We want the mean nearest-neighbour distance of Cs3LuBr6 (Fm-3m) to come to 3.108 Å, give or take 0.005 Å, and we look for the pressure that does this. Each run is an r2SCAN calculation in VASP. Keep in mind that runs are possible only at 0, 0.5, 1 and 1.5 GPa.

We begin with 0.5 GPa, which gives 3.092 Å. The current value is too low, and since pressure usually brings the atoms closer together, we choose 0 GPa for the next run. It yields 3.117 Å. The target of 3.108 Å falls between the results for 0 GPa and 0.5 GPa, but both miss it by more than the tolerance. Of the two, 0 GPa is closer, giving 3.117 Å. Interpolating linearly between them, we would reach 3.108 Å at about 0.18 GPa.